## Screening crystals that contain carbon by density

One of 14 crystals that contain carbon is to be found whose density is 8.313 g/cm³, to within 0.300 g/cm³. PBE calculations in VASP 6.6.1 treat one candidate at a time.

The table lists the known mean atomic mass of each candidate.

<table>
<tr><th>candidate</th><th>mean atomic mass (u)</th></tr>
<tr><td>NbC (P6_3/mmc)</td><td>52.46</td></tr>
<tr><td>ZrHf4C4O (R3m)</td><td>86.92</td></tr>
<tr><td>Na6TeC (P-6m2)</td><td>34.69</td></tr>
<tr><td>Nb6SiC2N3 (Amm2)</td><td>54.30</td></tr>
<tr><td>HfNbC2 (Pmmn)</td><td>73.85</td></tr>
<tr><td>HfSi7C8 (P3m1)</td><td>29.45</td></tr>
<tr><td>ZrNb3C4 (R-3m)</td><td>52.25</td></tr>
<tr><td>CaC2 (Cmcm)</td><td>21.37</td></tr>
<tr><td>Si5Ge2SnC4 (Pm)</td><td>37.70</td></tr>
<tr><td>Nb3RuCN2 (I4mm)</td><td>59.97</td></tr>
<tr><td>FeBC (P-6m2)</td><td>26.22</td></tr>
<tr><td>Mo6C5 (C2/m)</td><td>57.80</td></tr>
<tr><td>TiTa3NbC5 (Imm2)</td><td>74.37</td></tr>
<tr><td>VWCN (R3m)</td><td>65.20</td></tr>
</table>

For crystals that contain carbon, a higher mean atomic mass has mostly gone with a higher density in earlier results, and the choice follows this.

Starting with NbC, the calculation gives 6.598 g/cm³.

Too low, so next a crystal with a higher mean atomic mass: VWCN, at 65.20 u. It gives 10.910 g/cm³.

The last two results give a linear estimate of about 57.53 u for the mean atomic mass. Among the rest, Mo6C5 (57.80 u) is nearest. It gives 8.407 g/cm³.

That is the crystal we were looking for, found after three runs.